Selection from crystals that contain antimony by mean nearest-neighbour distance

Using PBEsol in VASP 6.6.1, we calculate the mean nearest-neighbour distance of 13 crystals that contain antimony in sequence until one reaches 2.6639 Å within 0.0300 Å.

The following table gives the known mean atomic mass of every candidate.

```
candidate   structure  mean atomic mass (u)
Ge2BiSbSe5         Cm                    97
Ga2InSb3         P3m1                   103
Al5SbAs4           Cm                    56
SrCaCd4Sb4       C2/m                   106
MgReBiSb       I4/mmm                   135
K3Na3Sb2O8         P2                    35
Li3Sb           Fm-3m                    36
In4CdSb4Se         Cm                   114
In2BiSb          P4mm                   140
Ba2BiSbO6      P4/mmm                    70
Al3Sb2N         I-4m2                    56
Al4GaSb3P2       Imm2                    60
FeNi2Sb       Heusler                    74
```

Earlier results for crystals that contain antimony show that a higher mean atomic mass mostly goes with a larger mean nearest-neighbour distance, which guides the choice of candidates.

We start with MgReBiSb, which gives 2.9080 Å.

Too high: the next candidate needs a lower mean atomic mass. Ga2InSb3, at 103 u, yields 2.6742 Å.

The target is reached by Ga2InSb3 at 2.6742 Å, after two runs.